The task is to determine the thickness of a hydrogen-capped film with (001) faces that brings the ionisation energy of Ge (diamond) to 5.4 eV, allowing a deviation of 0.1 eV. Each run is a PBEsol calculation in SIESTA 5.4.2. Before the calculations, each structure was relaxed using PBE. Consider only 4.3, 8.6, 13 and 17.3 Å, since runs at any other setting are not possible here.

A first calculation at 17.3 Å gives 4.5 eV. At the outermost setting the value is too low. The remaining candidates all lie on one side, and the next is 13 Å. This run gives 4.6 eV. We proceed further, to 8.6 Å, because the previous step fell short. It gives 4.8 eV. The value moved toward the target but did not reach it, so we continue to 4.3 Å. The result is 5.4 eV. The tolerance is satisfied, and the search is complete.